We searched for the pressure that brought the lattice parameter c of Bi4Te4SeS (C2/m) to 7.18 Å, within 0.01 Å, using PET-MAD-S 1.6+D3(BJ) calculations performed with UPET 0.3.1. The grid of settings comprised 0, 2, 4, 6 and 8 GPa only.

A first calculation was made at 4 GPa and gave 7.26 Å. The result was too high. It is known that pressure usually shortens the lattice parameters. The search therefore moved to 6 GPa, and this run gave 7.20 Å. Since the previous step was in the correct direction but too small, a run at 8 GPa, further along, was carried out. It yielded 7.14 Å. The settings 6 GPa and 8 GPa are neighbours, and the target of 7.18 Å lay between their results. Neither result fell within the tolerance, so the search ended without a match. The closest was 6 GPa at 7.20 Å. A linear estimate between the two put the target near 6.7 GPa.